Using SevenNet with SevenNet-0, we determine the biaxial strain in the (001) plane at which the volume per atom of ScB2N3 (Cm) comes to 8.624 Å³, allowing a tolerance of 0.010 Å³. Runs are limited to 0, +0.5, +1 and +1.5 %, and no intermediate settings are available.

A first calculation is made at 0 % and gives 8.562 Å³. Physically, stretching a crystal usually gives it more volume. As the value so far is too low, the next run was made with +1 %, which yields 8.690 Å³.

A straight line through the last two runs reaches the target at about +0.48 %. The nearest available setting is +0.5 %, which gives 8.626 Å³. This lies within the tolerance, and the search is complete after three runs in total.